The aim is to find the strain along [11-20] under uniaxial stress that brings the effective electron mass of Ca3P2 (P-3m1) to 0.66 mₑ, within 0.01 mₑ. Each run is an LDA calculation in FLEUR. The structures used here come from an earlier relaxation with PBEsol. For reference, the available settings are -2, -1, 0, +1 and +2 %, and no others.

At -2 %, the first calculation yields 0.71 mₑ. A value above the target at the outermost setting leaves settings on one side only. The next, 0 %, yields 0.60 mₑ.

From the last two runs, a linear estimate gives roughly -1.1 %. The next run is at -1 %, the nearest available setting, with a result of 0.66 mₑ. With this, the target of 0.66 mₑ is reached within the tolerance, and no further runs are needed.